Value of share of Si replaced by Al giving a required lattice parameter c for LaIrSi3 (I4mm)

Runs with PBEsol in VASP determine at which share of Si replaced by Al the lattice parameter c of LaIrSi3 (I4mm) comes to 9.8412 Å, within 0.0030 Å. Calculations can be run at 0, 3.7, 6.67 and 16.67 % only.

At 16.67 % the result is 9.8705 Å. Because the first run, at the end of the range, already came out too high, the search moves to the remaining side and continues with 3.7 %: 9.8411 Å. This is within the tolerance. The search is complete after two runs. Interpolation between the runs puts exactly 9.8412 Å at about 3.74 %.